# Finding the biaxial strain in the (0001) plane at which AlGaO3 (R3m) reaches a wanted Young's modulus

At which biaxial strain in the (0001) plane does the Young's modulus of AlGaO3 (R3m) reach 125.7 GPa, within 0.3 GPa? We answer this with PBE+D3(BJ) calculations in Quantum ESPRESSO. Runs can be performed at -1, -0.5, 0, +0.5 and +1 %, but not at any intermediate setting.

A first run at 0 % gives 121.8 GPa. That is below the target. A second run, at +0.5 %, gives 114.8 GPa and shows the direction. By a linear estimate the target lies near −0.28 %. The nearest setting we can use is −0.5 %, which gives 124.8 GPa. Not far enough yet. Continuing to −1 % gives 125.6 GPa. This matches the target of 125.7 GPa within the tolerance, so the search ends.